**Screening crystals with the wurtzite structure for a wanted value of band gap**

Problem: which of 10 crystals with the wurtzite structure has a band gap of 4.3 eV, within 0.1 eV? I calculate the band gap with LDA (VWN) in FLEUR, one candidate at a time. The structures used here had already been relaxed with r2SCAN. The mean atomic mass of each candidate is already known and listed below.

\begin{tabular}{lr}
\hline
candidate & mean atomic mass (u) \\
\hline
InN & 64.41 \\
CdSe & 95.69 \\
ZnO & 40.69 \\
CdTe & 120.00 \\
MgTe & 75.95 \\
AlN & 20.49 \\
TaP & 105.96 \\
GeC & 42.32 \\
CdO & 64.20 \\
AlP & 28.98 \\
\hline
\end{tabular}

I choose using a trend from earlier results for crystals with the wurtzite structure: where the mean atomic mass is higher, the band gap is mostly smaller. First I calculate ZnO: 0.7 eV. Too low. I move to a lower mean atomic mass and choose AlN (20.49 u), which gives 4.3 eV. This is the crystal I was looking for, found after two runs.